Find the biaxial strain in the (010) plane at which TaFePb2O6 (Pmm2) has a maximum atomic spin moment of 3.44 μB, within 0.01 μB. The runs use PBEsol in GPAW 26.7.0 with local orbitals. A separate method, PBE, was used to relax the structures first. Runs are possible only at -2, -1, 0, +1 and +2 %.

The first run, at -2 %, gives 3.35 μB. Too low already at the end setting: this leaves only the settings on one side. Trying 0 % next gives 3.54 μB. By a straight line through the last two runs, the target lies at about -1.1 %. Running -1 %, the closest available, yields 3.44 μB. This is within the tolerance, and the search stops here, after three runs.